Formation energy as the selection criterion among crystals that contain scandium

The target was a formation energy of −1.4535 eV/atom, within 0.0800 eV/atom, among 10 crystals that contain scandium. Calculations used PBE in GPAW, one candidate at a time.

The volume per atom of each candidate was known from earlier calculations and is listed below.

```
candidate      structure  volume per atom (Å³)
YScAl2O6           P-3m1                11.303
ScInO3          P6_3/mmc                13.133
Sc3ZrHf2FeTe2       Amm2                21.191
Ba2ScBiO6         P4/mmm                15.358
Sc3InO6               Pm                12.781
ScAlN2              P3m1                12.556
ScSb           rock salt                25.393
Sc2GeS4            I-4m2                20.713
Sc2AlInN4         P4/mmm                11.271
ScInSe3         P6_3/mmc                27.329
```

Earlier results for crystals that contain scandium showed that those with a larger volume per atom mostly had a higher formation energy. This trend guided the choice of candidates.

1. The first calculation, for Sc3InO6, returned −2.9108 eV/atom.
2. Below target, so the search moved to a larger volume per atom: Sc3ZrHf2FeTe2 (21.191 Å³) gave −0.5669 eV/atom.
3. The result lay above the target. The next candidate, Ba2ScBiO6, had a smaller volume per atom (15.358 Å³) and gave −2.3529 eV/atom.
4. Too low. A larger volume per atom was sought, and Sc2GeS4, at 20.713 Å³, gave −1.3756 eV/atom.

This crystal met the target, so the search stopped here.